Screening of crystals of four elements for a target value of minimum direct gap

A crystal with a minimum direct gap of 1.95 eV, within a tolerance of 0.10 eV, is sought among 10 crystals of four elements. Calculations are performed one crystal at a time, with r2SCAN in VASP. These calculations start from structures relaxed with a different method, PBE.

For guidance, the mean atomic mass of every candidate, known in advance, is tabulated below.

```
candidate           mean atomic mass (u)
ZnCdSn2O6 (R3)                      51.1
ZrHfSnO6 (P3m1)                     53.8
Ti2AgSbO6 (R3)                      42.1
TiSn3TeS7 (R3m)                     63.0
ScPb2BiO6 (Imm2)                    76.4
YAl4BN6 (P3m1)                      24.3
ScTaPd2Pb2 (R3m)                   142.2
ZrHfTi2Se8 (Amm2)                   83.1
Y2ScAlO6 (Cm)                       34.6
Sr2ScNbO6 (P4/mmm)                  40.9
```

Earlier results for crystals of four elements show that those with a higher mean atomic mass mostly have a smaller minimum direct gap. This is used to guide the choice of candidates. A first calculation for ScTaPd2Pb2 gave a minimum direct gap of 1.12 eV. Being below the target, the result points to a lower mean atomic mass. For ZrHfTi2Se8 (mean atomic mass 83.1 u), the calculation gave 0.25 eV. Against the expected trend, ZrHfTi2Se8 moved the value further from the target. Factors other than the mean atomic mass therefore play a part, and the search goes on. To bring the value up, the next pick had a lower mean atomic mass. It was Ti2AgSbO6, whose mean atomic mass was 42.1 u, and the result was 2.86 eV. A linear estimate from the last two points places the target near a mean atomic mass of 56.4 u. The closest remaining candidate is ZrHfSnO6, at 53.8 u, which yielded 3.48 eV. This step, with ZrHfSnO6, went the wrong way despite the rule of thumb, and the mean atomic mass alone clearly does not settle the matter. The search is continued. As the last result is too high, ScPb2BiO6, with a higher mean atomic mass (76.4 u), was calculated next and gave 1.90 eV. This is within the tolerance of the target, so this crystal is the one sought, and the search was ended after five runs.